Which of 11 crystals of space group P4_2/mnm has a transverse speed of sound of 2.37 km/s, within 0.09 km/s? The transverse speed of sound is calculated for one candidate at a time, with MACE-MPA-0 in MACE 0.3.16. Values of the mean nearest-neighbour distance from earlier calculations are given below for all candidates.

| candidate | mean nearest-neighbour distance (Å) |
|---|---|
| Ni2TeO6 | 1.951 |
| HfO2 | 2.097 |
| CaBi2O6 | 2.177 |
| Al2TeO6 | 1.914 |
| TiO2 | 1.960 |
| Ta2ZnO6 | 2.010 |
| CaTa2O6 | 2.036 |
| MgCu4P2 | 2.384 |
| ZnO | 1.973 |
| Ti2Sn3O10 | 2.003 |
| SnO2 | 2.086 |

Among crystals of space group P4_2/mnm, a larger mean nearest-neighbour distance has mostly been found together with a lower transverse speed of sound in earlier results, and the selection was guided accordingly.

1. First, CaTa2O6 is calculated, giving a transverse speed of sound of 3.37 km/s.
2. The last value lies above the target. Moving to a larger mean nearest-neighbour distance, CaBi2O6 (2.177 Å) is calculated, and 2.52 km/s is obtained.
3. Since the value is too high, a candidate with a larger mean nearest-neighbour distance is chosen. MgCu4P2 (2.384 Å) gives 2.38 km/s.

The target of 2.37 km/s is met by MgCu4P2, with 2.38 km/s.